Finding the pressure that gives ScInCdO4 (R3m) a chosen band gap

Which pressure gives ScInCdO4 (R3m) a band gap of 1.422 eV, within 0.010 eV? We answer this with PBE calculations in VASP 6.6.1. Here the calculation accepts only a few settings, namely 0, 3, 6 and 12 GPa.

At 0 GPa, our first run yields 1.215 eV. Our first choice is the setting at one end of the range, and the result is too low. Only one side is left to search. We continue with 3 GPa, which gives 1.274 eV. The last two runs, joined by a straight line, put the target at about 10.5 GPa. We take 12 GPa as the nearest setting and find 1.428 eV. This hits the target. The answer is 12 GPa, with 1.428 eV.